Pressure and the Fermi velocity of La2CoNi (R3m)

WC calculations in Quantum ESPRESSO locate the pressure that gives La2CoNi (R3m) a Fermi velocity of 2.089 ×10⁵ m/s, within 0.009 ×10⁵ m/s. We relax all structures with PBE before these calculations. We can run calculations only at 0, 2, 4 and 6 GPa.

The first run, at 0 GPa, gives 2.124 ×10⁵ m/s. The search opens at the extreme end of the range, and the result there is too high. That leaves settings on one side only. We run 4 GPa next and obtain 2.035 ×10⁵ m/s.

The straight line through the two latest runs hits the target at about 1.6 GPa. We take 2 GPa, the nearest setting, and obtain 2.087 ×10⁵ m/s. That meets the target of 2.089 ×10⁵ m/s within the tolerance, and the search stops.